# TiNbMo2 (Imm2): setting the Fermi velocity by biaxial strain in the (001) plane

At what biaxial strain in the (001) plane does the Fermi velocity of TiNbMo2 (Imm2) reach 4.21 ×10⁵ m/s, within 0.02 ×10⁵ m/s? Calculations with rev-vdW-DF2 in CP2K answer this. We may pick from 0, +0.8, +1.6 and +2.4 %. No other setting can be run.

At 0 %, the first run gives 4.40 ×10⁵ m/s. At the end of the range, the first run gave a value that is too high. That leaves settings on one side only. Next is +1.6 %, which gives 4.09 ×10⁵ m/s.

A straight line through the last two runs reaches the target near +0.98 %. The closest available setting is +0.8 %. It gives 4.21 ×10⁵ m/s. It meets the tolerance. In total the search took three runs.

All runs so far appear in the next table. They are given in the order in which they were made.

| strain (%) | mean Fermi velocity (×10⁵ m/s) |
|---|---|
| 0 | 4.40 |
| 1.6 | 4.09 |
| 0.8 | 4.21 |